**A search among crystals that contain tungsten for a chosen formation energy**

This search looks among 12 crystals that contain tungsten for a formation energy of −0.98 eV/atom within 0.02 eV/atom. Candidates are taken one by one, and each is calculated with PET-OMAD-S+D3(BJ) in UPET 0.3.1. The volume per atom of each candidate is known from earlier calculations and is listed in the table below.

| candidate | volume per atom (Å³) |
|---|---|
| WMo2Se4S2 (Cm) | 17.9 |
| WS2 (P6_3/mmc) | 16.5 |
| W2SeS3 (Pmn2_1) | 17.2 |
| WSeS (P6_3mc) | 17.6 |
| WMoTe2S2 (Cm) | 19.3 |
| WMoSe2S2 (Pm) | 17.6 |
| WSeS (C2/m) | 17.8 |
| WMoSe4 (C2/m) | 18.7 |
| W4SeS7 (Pm) | 16.8 |
| WMoSe2S2 (P3m1) | 17.5 |
| WSe2 (P6_3/mmc) | 18.8 |
| W4Se5S3 (P3m1) | 17.9 |

For crystals that contain tungsten, earlier results suggest that the formation energy is mostly higher where the volume per atom is larger. We use this as a guide. Starting with WS2, we obtain −1.02 eV/atom. The result lies below the target, so we pick W4SeS7, whose volume per atom of 16.8 Å³ is larger. Its result is −0.97 eV/atom. The result is within the tolerance, so this is the crystal we were looking for.